Using PBE in SIESTA 5.4.2, calculate the density of states near the Fermi level of 10 films that contain vanadium one by one until one comes to 0.482 states/eV per atom within 0.030 states/eV per atom.

Previously calculated mean nearest-neighbour distance per candidate:

```
candidate	crystal structure	film	mean nearest-neighbour distance (Å)
VNi2(010)	Immm	8.8 Å	2.49
Ti2V3Fe5(110)	–	10 Å, Ti at the surface	2.41
VPt2(010)	Immm	9.5 Å	2.66
VSi2(0001)	P6_422	4.2 Å	2.46
TaVN2(100)	Imm2	8.5 Å	2.08
V2SeO3(100)	–	9 Å, Se at the surface	1.95
VNi4Si2Ge(100)	–	9 Å, V at the surface	2.34
V2ZnAl(110)	P4/mmm	9.1 Å	2.58
VPt3(100)	I4/mmm	3.8 Å	2.56
VO2(001)	P4_2/mnm	5.7 Å	1.79
```

Within films that contain vanadium, earlier results suggest that a larger mean nearest-neighbour distance mostly means a higher density of states near the Fermi level. Candidates picked with that in mind. Began with Ti2V3Fe5(110) and got 0.864 states/eV per atom. That is above the target. Moved to a smaller mean nearest-neighbour distance with TaVN2(100), at 2.08 Å. Result: 0.681 states/eV per atom. Result above target. Next candidate V2SeO3(100), whose mean nearest-neighbour distance of 1.95 Å is smaller. It gives 0.464 states/eV per atom. This crystal meets the target of 0.482 states/eV per atom. Search ended after three runs.